I wanted to find out which of 11 crystals that contain zinc had an effective hole mass of 0.23 mₑ, within 0.02 mₑ. The candidates were calculated one at a time with GLLB-SC in GPAW. Before these calculations, all structures had been relaxed with PBE. The table below lists the minimum direct gap of each candidate, taken from earlier calculations.

```json
[
  {"candidate": "Zn2Cd2SeS3 (P3m1)", "minimum direct gap (eV)": 2.147},
  {"candidate": "Zn3Te2S (Cm)", "minimum direct gap (eV)": 1.192},
  {"candidate": "Zn2Cd4Te3Se3 (Cm)", "minimum direct gap (eV)": 1.090},
  {"candidate": "Zn2CdHgTe4 (Cm)", "minimum direct gap (eV)": 0.740},
  {"candidate": "ZnIn2Se4 (I-42m)", "minimum direct gap (eV)": 1.763},
  {"candidate": "Zn4TeSe2S (I-4)", "minimum direct gap (eV)": 2.080},
  {"candidate": "MgZnO2 (P-4m2)", "minimum direct gap (eV)": 4.195},
  {"candidate": "Mg3Zn2Cd3S8 (C2/m)", "minimum direct gap (eV)": 2.026},
  {"candidate": "Zn2TeS (P-4m2)", "minimum direct gap (eV)": 1.694},
  {"candidate": "MgZnCdS3 (P3m1)", "minimum direct gap (eV)": 3.075},
  {"candidate": "MgZn3Se4 (P3m1)", "minimum direct gap (eV)": 2.425}
]
```

The choice was guided by earlier results for crystals that contain zinc, in which a larger minimum direct gap was mostly found together with a larger effective hole mass.

The first candidate was MgZn3Se4, with a calculated effective hole mass of 0.36 mₑ.

Because the result was too high, the search turned to a smaller minimum direct gap. Mg3Zn2Cd3S8, with a minimum direct gap of 2.026 eV, gave 0.61 mₑ.

For Mg3Zn2Cd3S8, the result went the wrong way, against the rule of thumb. The minimum direct gap was therefore not the whole story, and the search continued. Since the result was above the target, I moved to a smaller minimum direct gap and took Zn2CdHgTe4 (0.740 eV). This gave 0.16 mₑ.

The last two results, joined by a straight line, pointed to a minimum direct gap of about 0.940 eV. The next candidate was therefore Zn2Cd4Te3Se3, with 1.090 eV, and it gave 0.23 mₑ.

This crystal was therefore the one sought, found after four runs.